## The biaxial strain in the (001) plane at which PtRu2W (Amm2) reaches a set volume per atom

The volume per atom of PtRu2W (Amm2) depends on the biaxial strain in the (001) plane. The aim is a value of 13.968 Å³, within 0.020 Å³. The runs use revTPSS in VASP. Calculations are available only at -3, -2, -1 and 0 %.

The search starts at 0 %. The result is 14.263 Å³.

A result that is too high calls for a change of setting. The change is chosen because stretching a crystal usually gives it more volume. -2 % is taken next. It yields 13.974 Å³.

This value is close enough to the target. The search is complete.